Which pressure gives Tl3AsS3 (R3m) a minimum direct gap of 1.064 eV, within 0.040 eV, is the question here, and calculations with rSCAN in VASP settle it. Only the settings 0, 2, 4 and 6 GPa enter the calculations, so the answer must come from among them.

Starting at 0 GPa, we find 1.389 eV. With the first run at the edge of the range and its value too high, every remaining candidate lies on one side. The search turns to 2 GPa and obtains 1.039 eV.

This is within the tolerance of the target value, so the search ends. Between the runs, an interpolation places the exact value of 1.064 eV at about 1.86 GPa.